Calculations with GPAW, using r2SCAN+D3(BJ), are employed to determine the biaxial strain in the (0001) plane at which the minimum direct gap of Al2SeS (P3m1) equals 2.0 eV to within 0.1 eV. Calculations are, however, available only at 0, +1.5, +3 and +4.5 %, so the answer must be drawn from these settings alone.

A first calculation at 0 % produces 2.7 eV.

At the extreme setting tried first, the value came out too high. This leaves only the settings on one side of it, and of these +1.5 % is the next to be tried, yielding 2.6 eV.

The change was in the right sense but too small, and +4.5 %, beyond the last setting, is tried next. This yields 1.9 eV.

The target of 2.0 eV is thereby met to within the tolerance, and the search stops here.